**Selecting from crystals of two elements by minimum direct gap**

Exercise: search 13 crystals of two elements for a minimum direct gap of 5.5 eV. The tolerance is 0.2 eV. We calculate one candidate at a time with PBE in FLEUR MaX-R8.1. The crystal structures were relaxed beforehand with r2SCAN.

For all candidates, the mean atomic mass is known in advance. The values are as follows.

| candidate | structure | mean atomic mass (u) |
|---|---|---|
| Ag2S | Cmcm | 82.6 |
| SrCl2 | fluorite | 52.8 |
| PbS | rock salt | 119.6 |
| CuI | wurtzite | 95.2 |
| Al2O3 | R-3c | 20.4 |
| SiC | zinc blende | 20.0 |
| Li2O | antifluorite | 10.0 |
| Y2O3 | R-3c | 45.2 |
| Y2O3 | P2_1/m | 45.2 |
| SnBr2 | rutile | 92.8 |
| SrH2 | Pnma | 29.9 |
| GeTe | R3m | 100.1 |
| BeF2 | fluorite | 15.7 |

Among crystals of two elements, a higher mean atomic mass mostly goes with a smaller minimum direct gap. This is known from earlier results. It helps us choose the next candidate. First we take Y2O3 (P2_1/m). Its minimum direct gap is 2.8 eV. That value is too low. A lower mean atomic mass should help, so we try Li2O (10.0 u). The result is 5.5 eV. This is within the tolerance. So this crystal is the one we were looking for.